Sought is the strain along [001] under uniaxial stress at which GaInCu2Te4 (I-4) has a mean nearest-neighbour distance of 2.599 Å, within 0.001 Å. Calculations with PBEsol in GPAW 26.7.0 are used. Results can be obtained at -1.5, 0, +1.5 and +3 % and at no intermediate or additional settings.

At 0 %, a value of 2.590 Å is obtained.

It is known that stretching a crystal usually moves its atoms apart. With the current value too low, +3 % was therefore chosen next, and 2.599 Å was obtained. The target of 2.599 Å is thus met within the tolerance, and the search is concluded after two runs.